Target: a density of states near the Fermi level of 0.58 states/eV per atom for HfMoN2 (P-6m2), within 0.01 states/eV per atom. Variable: biaxial strain in the (0001) plane. Method: r2SCAN in the unnamed plane-wave code. The calculations can be done at -2, -1, 0, +1 and +2 % and at no other setting.

First run: +2 %, giving 0.60 states/eV per atom.

The first run used a setting at one end of the range. Its result was too high. Only settings on one side remain. The next run uses +1 % and gives 0.58 states/eV per atom.

The target was 0.58 states/eV per atom. This result is within the tolerance, so the search ends.